From 17 films with (11-20) faces, find one with a surface energy of 1.02 J/m², to within 0.08 J/m². Candidates are calculated singly with PET-OMAD-S+D3(BJ) in UPET.

Earlier calculations give the following values of mean nearest-neighbour distance for the candidates.

```
candidate	crystal structure	film	mean nearest-neighbour distance (Å)
Al3As2P(11-20)	P3m1	5.9 Å	2.38
Al2GaIn2As5(11-20)	R3m	6.2 Å	2.49
Al4C3(11-20)	R-3m	8.4 Å	1.95
Al3AsPN(11-20)	P3m1	5.5 Å	2.11
ZnBeCdSe3(11-20)	P3m1	7.9 Å	2.32
MgZnHgS3(11-20)	P3m1	4.0 Å	2.28
Hg5Te2Se2S(11-20)	R3m	4.4 Å	2.59
B3SbAs2(11-20)	P3m1	3.5 Å	2.02
GaBPN(11-20)	R3m	8.0 Å	1.71
Zn2SeS(11-20)	P3m1	5.8 Å	2.29
TiSiC2(11-20)	P3m1	4.8 Å	1.88
GaInO3(11-20)	R3c	10.5 Å	1.95
HfSiC2(11-20)	P3m1	5.0 Å	1.94
Ga2InAs2P(11-20)	P3m1	4.0 Å	2.39
Zn4CdS5(11-20)	R3m	7.7 Å	2.28
Al2AsP(11-20)	R3m	9.9 Å	2.35
Al3Ga2As3P2(11-20)	R3m	7.9 Å	2.37
```

For films with (11-20) faces, earlier results suggest that a larger mean nearest-neighbour distance mostly comes with a lower surface energy. The candidates are picked with this in mind.

The first candidate is Zn4CdS5(11-20), with a surface energy of 0.69 J/m².

To bring the value up, Al3AsPN(11-20) is taken next, since its mean nearest-neighbour distance is smaller (2.11 Å). The result is 0.94 J/m².

This is the crystal that was looked for, so the search ends here.